### Finding the thickness of a film with (110) faces at which Co (fcc) reaches a wanted mean nearest-neighbour distance

Using the unnamed code with PBE, we search for the thickness of a film with (110) faces at which the mean nearest-neighbour distance of Co (fcc) equals 2.4327 Å, allowing 0.0020 Å. Runs can be performed at 5, 10, 15 and 20 Å, but not at any intermediate setting.

Our first run is at 20 Å and gives 2.4449 Å.

A value that is too high at an end setting leaves only one direction open. Moving that way, we try 10 Å next and find 2.4058 Å.

The target lies between the results at 10 Å and 20 Å, so we try 15 Å in between, which gives 2.4315 Å.

This is within the tolerance, so the search ends here after three runs.